Searching among crystals of space group R-3 that contain fluorine for a target band gap

To find the crystal among 8 crystals of space group R-3 that contain fluorine whose band gap is 3.809 eV, within 0.200 eV, the candidates were calculated one by one with the unnamed plane-wave code at the HSE06 level.

The volume per atom of each candidate is already known from earlier calculations and is listed in the table below.

```
candidate  volume per atom (Å³)
MgTiF6                    14.23
InAsF6                    16.86
MnNiF6                    12.19
InPF6                     16.02
CoPtF6                    13.01
MgHfF6                    15.86
MnCoF6                    12.66
MgZrF6                    15.94
```

The choice of candidates was guided by earlier results for crystals of space group R-3 that contain fluorine, which show that those with a larger volume per atom mostly have a larger band gap as well.

Starting with MgHfF6, the band gap comes out as 9.707 eV. Because the last result is too high, MnNiF6 was taken next, as its volume per atom of 12.19 Å³ is smaller, and the calculation gives 3.769 eV. This is close enough to the target of 3.809 eV, so this crystal is the one that was sought, found after two runs.